Goal: find the strain along [0001] under uniaxial stress at which Na2AgSn (P6_3/mmc) has a volume per atom of 27.128 Å³, within 0.020 Å³. We use PBE calculations in GPAW 26.7.0. Values are available at 0, +0.75, +1.5 and +2.25 %. Other settings have no entries.

Run 1 is at 0 %. The result is 26.659 Å³. The last value was too low. It is known that stretching a crystal usually gives it more volume. The next run therefore uses +0.75 %, and the result is 26.810 Å³. A straight line through the last two runs reaches the target at about +2.33 %. The nearest available setting is +2.25 %. It gives 27.119 Å³. This is within the tolerance. The search ends here.